Sifting through crystals of space group R-3c that contain oxygen in pursuit of a given effective electron mass

The task is to find, among 8 crystals of space group R-3c that contain oxygen, one with an effective electron mass of 0.283 mₑ, give or take 0.030 mₑ. Candidates are calculated one by one with PBE in Quantum ESPRESSO 7.5. Each structure had first been relaxed with PBEsol, a separate method from that used for the calculations themselves. Previous calculations supply the band gap of all the candidates, gathered in the table below.

| candidate | band gap (eV) |
|---|---|
| YAlO3 | 5.143 |
| TaAgO3 | 1.853 |
| GaBO3 | 4.253 |
| PtPb4O6 | 0.367 |
| Sc2O3 | 4.277 |
| AlGaO3 | 3.103 |
| AlInO3 | 2.182 |
| AlBO3 | 5.918 |

Looking at earlier results for crystals of space group R-3c that contain oxygen, a larger band gap generally comes with a larger effective electron mass. This trend, limited to crystals of space group R-3c that contain oxygen, shapes the search.

The first candidate is AlGaO3, with an effective electron mass of 0.321 mₑ. That is too high, so the next candidate should have a smaller band gap: AlInO3, with 2.182 eV. It gives 0.284 mₑ. With that result, the search has found its crystal, after two runs.